At which biaxial strain in the (0001) plane does the volume per atom of Si2GeC (R3m) reach 15.06 Å³, within 0.03 Å³? Calculations with PBE in VASP answer this. Values are available at -1.6, -0.8, 0, +0.8 and +1.6 %. Other settings have no entries.

We start at 0 %. This gives 15.36 Å³. The value so far is too high. Since stretching a crystal usually gives it more volume, the next run uses −1.6 %. It gives 15.08 Å³. This is close enough to 15.06 Å³. The search is complete.